To find which of 12 crystals that contain gallium has a Debye temperature of 350.0 K within 10.0 K, I calculated the candidates one by one using VASP at the PBEsol level.

The search draws on the known mean atomic mass of each candidate, given in this table.

```
candidate        structure  mean atomic mass (u)
Ga2In2SbAsP2            Pm                    78
Ga5Sb2As2P             R3m                    77
Ga4SbN3              P-43m                    55
MgZnGa4O8            F-43m                    35
Al2GaF9              P-3m1                    25
ScGaCu2O4            P-3m1                    38
Sc3GaN4                 Cm                    33
LiGaC         half-Heusler                    30
AlGa2PN2             I-4m2                    38
Ga2InAsP2             P3m1                    65
AlGa2Sb2P            I-4m2                    73
AlGa2AsN2             Imm2                    45
```

For crystals that contain gallium, earlier results indicate that the Debye temperature is mostly lower where the mean atomic mass is higher. I chose the candidates accordingly.

A first calculation for Sc3GaN4 gave 550.9 K. The value was too high. Ga4SbN3 has a higher mean atomic mass (55 u) and gave 349.1 K. Its value matches the target of 350.0 K within the tolerance, so this is the crystal I was looking for.